Finding the biaxial strain in the (10-10) plane that gives MgCdSeS (P3m1) a target mean nearest-neighbour distance

At which biaxial strain in the (10-10) plane does the mean nearest-neighbour distance of MgCdSeS (P3m1) reach 2.5380 Å, within 0.0010 Å? Calculations with PBE in the unnamed plane-wave code answer this. We are restricted to runs at -2.4, -1.6, -0.8 and 0 %.

Starting at -2.4 %, we obtain 2.5301 Å. The value so far is too low. Since stretching a crystal usually moves its atoms apart, the next setting to try is -1.6 %, which gives 2.5375 Å. This meets the target of 2.5380 Å within the tolerance, and the search ends.